From a set of 15 crystals of two elements, a crystal with a bulk modulus of 73 GPa (tolerance 9 GPa) is sought. The calculations are carried out with PBEsol in VASP 6.6.1, for one candidate at a time. The volume per atom of each candidate is known from earlier calculations and is listed below.

| candidate | structure | volume per atom (Å³) |
|---|---|---|
| InN | zinc blende | 15.5 |
| Li3Ag | Fm-3m | 16.2 |
| LaB6 | Pm-3m | 10.1 |
| YMg | CsCl type | 26.5 |
| NbW2 | cubic Laves | 17.2 |
| LiZn3 | P6_3/mmc | 13.6 |
| Al2Mo | P6/mmm | 14.9 |
| VMo | Cmmm | 14.1 |
| GdAs | rock salt | 24.5 |
| Ta3Au | Fm-3m | 17.4 |
| VMn3 | Cu3Au type | 11.0 |
| MnZn3 | Cu3Au type | 13.0 |
| Ni3Pd | Pmmm | 11.5 |
| LaMg2 | cubic Laves | 27.3 |
| PtSn | CsCl type | 18.4 |

The search is guided by earlier results for crystals of two elements: in these, a larger volume per atom is mostly accompanied by a lower bulk modulus.

NbW2 is taken as the starting candidate, and its bulk modulus is found to be 262 GPa.

With the value too high, LaMg2 is chosen next for its larger volume per atom of 27.3 Å³. The calculation returns 38 GPa.

A straight line through the last two results puts the target at a volume per atom of about 25.7 Å³. Among the remaining candidates, YMg comes nearest, with 26.5 Å³, and it gives 43 GPa.

This lies below the target. With its smaller volume per atom of 24.5 Å³, GdAs is calculated next and gives 79 GPa.

The result is within the tolerance, and the search ends with this crystal.